We search 11 crystals that contain calcium for one with a formation energy of −1.126 eV/atom, within 0.100 eV/atom, and calculate each candidate in turn with SevenNet-l3i5 in SevenNet. Previous calculations supply the volume per atom for all candidates. We list them here.

```
candidate,structure,volume per atom (Å³)
CaRuSeO2,P4/mmm,16.3
SrCaSn2O6,Fm-3m,13.7
CaMg2HgSe4,R3m,23.4
Ca2BiSbO6,C2/m,14.4
CaGaC,P4/nmm,18.1
BaCa2F6,P-3m1,16.1
Ca2SnPbO6,P4/mmm,14.4
CaZrO3,Pnma,13.3
SrCaSn2Se6,Imm2,28.3
CaTa2Bi2O9,I4/mmm,13.7
SrCaIr2O6,Amm2,12.2
```

We choose candidates using a trend from earlier results for crystals that contain calcium: where the volume per atom is larger, the formation energy is mostly higher. The first candidate is CaZrO3, and its formation energy comes out as −3.250 eV/atom. This is too low, so we move to a crystal with a larger volume per atom: CaMg2HgSe4, with 23.4 Å³. It gives −1.069 eV/atom. This is the crystal we look for, and no further candidates are needed.